## Screening of films with (11-20) faces by electron affinity

Of 13 films with (11-20) faces, the one whose electron affinity equals 3.487 eV to within 0.030 eV is to be identified. Calculations are done singly, with PBE+D3(BJ) using SIESTA. Prior to these calculations, all structures had been relaxed using PBEsol.

The band gap of each candidate is known from earlier calculations and is listed below.

\begin{tabular}{lrrr}
\hline
candidate & crystal structure & film & band gap (eV) \\
\hline
Na3I2Br(11-20) & P-6m2 & 6.5 Å & 3.768 \\
Al2Ga3Sb2As3(11-20) & R3m & 4.1 Å & 1.585 \\
Al2GaSb3(11-20) & – & 9 Å, Sb at the surface & 0.698 \\
Al4Ga2Sb3As3(11-20) & – & 9 Å, As at the surface & 0.852 \\
Ga2AsP(11-20) & P3m1 & 5.9 Å & 0.933 \\
CdHg4Te4Se(11-20) & R3m & 4.6 Å & 1.796 \\
MgZnSeS(11-20) & R3m & 6.0 Å & 2.780 \\
GaAlAs2(11-20) & P3m1 & 8.0 Å & 1.509 \\
Al2GaIn2As5(11-20) & R3m & 8.3 Å & 1.193 \\
Cd2AsBr(11-20) & P3m1 & 6.7 Å & 1.252 \\
Be2CdHgS4(11-20) & P3m1 & 5.6 Å & 2.254 \\
MgZnO2(11-20) & R3m & 9.7 Å & 2.039 \\
Mg3ZnSe4(11-20) & R-3m & 9.6 Å & 0.762 \\
\hline
\end{tabular}

The choice is guided by a trend seen in earlier results for films with (11-20) faces: where the band gap is larger, the electron affinity is mostly smaller. For Al2GaIn2As5(11-20), the first candidate, the calculation gave 3.866 eV. Too high. Following the rule of thumb, CdHg4Te4Se(11-20) was chosen next for its larger band gap of 1.796 eV, and it gave 3.270 eV. Drawing a straight line through the previous two results pointed to a band gap of about 1.576 eV. Among those left, Al2Ga3Sb2As3(11-20) (1.585 eV) was closest. Its result was 3.487 eV. This identifies the crystal in question, and no further candidates were examined.